The task is to find the pressure that brings the mean nearest-neighbour distance of TiSnPb2O6 (Pmm2) to 2.0565 Å within 0.0006 Å. I use MACE-MPA-0 in MACE for each run. The settings available to me are 0, 2, 4, 6 and 8 GPa, and nothing in between.

At 0 GPa I obtain 2.0677 Å. So far the value is too high. From physics, pressure usually brings the atoms closer together. I therefore continue with 2 GPa, and the result is 2.0643 Å. From the last two points, a straight line gives roughly 6.6 GPa. The closest setting I can use is 6 GPa, and it gives 2.0587 Å. A linear estimate from the last two runs puts the target at about 7.6 GPa. I use the nearest setting, 8 GPa, and obtain 2.0564 Å. I am now within the tolerance of the target and stop after four runs.

I collect all of these runs in the following table, in the order in which I made them.

\begin{tabular}{lr}
\hline
pressure (GPa) & mean nearest-neighbour distance (Å) \\
\hline
0 & 2.0677 \\
2 & 2.0643 \\
6 & 2.0587 \\
8 & 2.0564 \\
\hline
\end{tabular}